I want to find the biaxial strain in the plane normal to [001] at which the shortest interatomic distance of V2O3 (corundum) reaches 1.968 Å, within 0.002 Å, using r2SCAN calculations in the unnamed plane-wave code. Runs are possible at -3.79, 0, +1.32, +1.76 and +2.47 % and at no other setting.

Run 1 at +1.76 %: 1.982 Å. The current value is too high, and stretching a crystal usually moves its atoms apart. That points me to +1.32 %, which came out at 1.979 Å. A straight line through the last two runs reaches the target at about −0.29 %. The nearest setting available is 0 %, which gives 1.969 Å. Good enough: the result is within tolerance, and I made three runs in total.